Using PBEsol in VASP, we look for the biaxial strain in the (001) plane that brings the in-plane stress of AlBN2 (Pca2_1) to 16.9 GPa, with a tolerance of 2.0 GPa. The available settings are limited to -3, -1.5, +1.5 and +3 %.

Our first try is at -3 %, which gives -20.7 GPa. Our current value is too low, and more stretching needs more tensile stress. The search therefore moves to +1.5 %, which gives 8.4 GPa. From a straight line through the previous two runs, the estimate is about +2.8 %. The next run is at +3 %, as near to it as we can get, giving 15.5 GPa. This is close enough to the target, and no further runs are needed.